One at a time, 9 single layers are calculated with PBE+rVV10L in VASP until one gives an electron affinity of 3.48 eV within 0.08 eV.

Previously calculated values of the band gap for all candidates are collected in the table that follows.

```
candidate  band gap (eV)
TiSe2              0.526
InS                1.804
TiS2               0.728
Sn2SeS             0.901
ZrTiPtS6           0.880
MoS2               1.738
BiSbTe3            0.763
ZrSe2              0.423
WSe2               1.611
```

Earlier results for single layers indicate that those with a larger band gap mostly have a smaller electron affinity, which is used to guide the search. For BiSbTe3, the first candidate, the calculated electron affinity is 4.42 eV. Next is WSe2, whose band gap of 1.611 eV is larger. Its result is 3.51 eV. Matching the target of 3.48 eV, this crystal is the one sought, found after two runs.